The density of TaMoN (P4/nmm) is to be brought to 13.44 g/cm³, within 0.02 g/cm³, by a suitable choice of biaxial strain in the (110) plane. The calculations use PBE in CP2K 2026.2. Runs are possible at -2.25, -1.5, -0.75 and 0 %, and not at any setting in between.

The first run, at 0 %, gives 13.00 g/cm³. It is known that stretching a crystal usually lowers its density. As the value obtained so far is too low, the search moves to -0.75 %, and the result there is 13.15 g/cm³. A linear estimate from the last two results places the target near -2.20 %, so the next run is at -2.25 %, the closest setting. It gives 13.44 g/cm³. The target, 13.44 g/cm³, is reached within the tolerance, so the search ends.